Calculations with PET-OMAD-S in UPET 0.3.1 were used to find at which share of N replaced by P the density of AlN (wurtzite) came to 2.7 g/cm³, within 0.1 g/cm³. The calculations could be set up only at the following settings: 0, 16.7, 66.7, 83.3 and 100 %.

The search began at 100 %, which gave 2.3 g/cm³.

Because the first run had already used an extreme setting and its value was too low, the search could only move in one direction. The next run used 66.7 %, which gave 2.7 g/cm³. Since this lay within the tolerance, the search was complete.